Using PBEsol in the unnamed code, we searched for the shear strain ε_xy at which MgO (rock salt) has a band gap of 4.46 eV, within 0.01 eV. Only 0, +0.29, +0.57, +0.86, +1.14, +1.43, +1.71 and +2 % are available as settings for the runs.

Starting at 0 %, we obtain 4.62 eV.

The first run, at one end of the range of settings, gave a value above the target. All remaining settings lay on one side of it. We therefore ran +0.29 % next, which gave 4.60 eV.

A straight line through the last two runs reaches the target at about +2.32 %. The nearest available setting is +2 %, which gives 4.45 eV.

This lies within the tolerance, which ends the search after three runs.

We list the runs in the table below. They appear in the order in which they were made.

```
strain (%)  band gap (eV)
0                    4.62
0.29                 4.60
2                    4.45
```